A crystal with the wanted density among crystals that contain molybdenum

The question is which of 9 crystals that contain molybdenum has a density of 7.6 g/cm³, within 0.1 g/cm³. I calculate the density with PET-MAD-S 1.6+D3(BJ) in UPET, one candidate at a time. The table below lists the mean atomic mass of each candidate, which is already known.

| candidate | structure | mean atomic mass (u) |
|---|---|---|
| MoGeN2F4 | Amm2 | 34.07 |
| Mo4Se7S | Pm | 80.72 |
| Mo2SeS3 | Pmm2 | 61.18 |
| WMoTeSeS2 | P3m1 | 91.75 |
| MoSnS4 | P-6m2 | 57.15 |
| Mo2Se3S | P-6m2 | 76.81 |
| MoSe2 | R3m | 84.63 |
| Mo2Se3S | P2/m | 76.81 |
| W3MoS8 | Imm2 | 75.33 |

Among crystals that contain molybdenum, a higher mean atomic mass mostly goes with a higher density, according to earlier results. That guides which candidate I try.

For MoSe2, the first candidate, the density comes out at 6.8 g/cm³. Too low, so I move to a higher mean atomic mass. WMoTeSeS2 has 91.75 u and comes out at 7.6 g/cm³. This lies within the tolerance, so the search ends with this crystal after two runs.